Using PBEsol in SIESTA 5.4.2, we look for the biaxial strain in the (0001) plane that brings the volume per atom of ZrHf (WC type) to 22.1 Å³, within 0.1 Å³. The runs can only be made at the following settings: -3, -1.5, 0, +1.5 and +3 %.

The search begins with a run at +3 %, which gives 22.9 Å³. To correct a value that is too high, we use the fact that stretching a crystal usually gives it more volume. This leads to 0 %, and the run gives 22.1 Å³. This is within the tolerance, so the search ends after two runs.